The question is at which pressure the band gap of Sr2TiSnO6 (Fm-3m) reaches 3.281 eV, within 0.020 eV. This is answered by calculations with PBEsol in VASP. It should be kept in mind that calculations are possible at 0, 5, 10 and 15 GPa and at no other settings.

The first run, at 0 GPa, gives 3.159 eV. A result that is too low at the edge of the range leaves only one direction open. Accordingly, 10 GPa was chosen next, giving 3.372 eV. A linear estimate from the last two runs puts the target at about 5.7 GPa. The closest setting available, 5 GPa, was used and gives 3.271 eV. The target of 3.281 eV is thus met within tolerance, and the search stops here.